Target: a density of 3.331 g/cm³ for SiC (zinc blende), within 0.006 g/cm³, set by biaxial strain in the (111) plane. Runs use Tersoff in LAMMPS 22 Jul 2025. The choice of setting is restricted to -1, -0.5, 0, +0.5 and +1 %.

First run: +1 %, with 3.242 g/cm³. With the value too low and given that stretching a crystal usually lowers its density, the next run uses +0.5 %. It gives 3.271 g/cm³.

By a straight line through the last two results, the target lies at about -0.53 %. Run at the nearest setting, -0.5 %: 3.331 g/cm³. This meets the target within the tolerance, and no further runs are needed.

Below, the same runs appear in the order in which they were carried out.

| strain (%) | density (g/cm³) |
|---|---|
| 1 | 3.242 |
| 0.5 | 3.271 |
| -0.5 | 3.331 |